### Finding the strain along [100] under uniaxial stress that gives Nb2O5 (C2/m) a target minimum direct gap

We determine, through calculations with PBEsol in VASP, the strain along [100] under uniaxial stress at which the minimum direct gap of Nb2O5 (C2/m) equals 2.88 eV within 0.01 eV. Because the runs could be performed only at -1, 0, +1 and +2 %, the search for the wanted value is restricted to these settings.

The first run, at −1 %, gives 2.93 eV.

With the first run at a limit of the range and its value too high, the search could move in one direction only. It turned next to +1 %, and the result was 2.79 eV.

Drawing a straight line through the last two results places the target near −0.3 %. The run at 0 %, the nearest possible setting, gives 2.86 eV.

Neither −1 % nor 0 % meets the target within the tolerance, even though these neighbouring settings give results on either side of 2.88 eV. The smaller deviation belongs to 0 %, which gives 2.86 eV, while a straight line between the two results reaches the target near −0.3 %.

The following table summarizes each of the runs described above, listed in the order they were made.

| strain (%) | minimum direct gap (eV) |
|---|---|
| −1 | 2.93 |
| 1 | 2.79 |
| 0 | 2.86 |